Tuning the mean nearest-neighbour distance of InAgSe2 (I-42d) by biaxial strain in the (001) plane

Using CP2K with LDA, we change the biaxial strain in the (001) plane for InAgSe2 (I-42d) until its mean nearest-neighbour distance lies within 0.001 Å of 2.591 Å. The available settings are -2, -1, 0, +1 and +2 %, and no others.

The first run, at -1 %, gives 2.579 Å. The current result is too low. Because stretching a crystal usually moves its atoms apart, the step goes to +1 %. It gives 2.591 Å. That meets the target 2.591 Å within the tolerance. Search complete after two runs.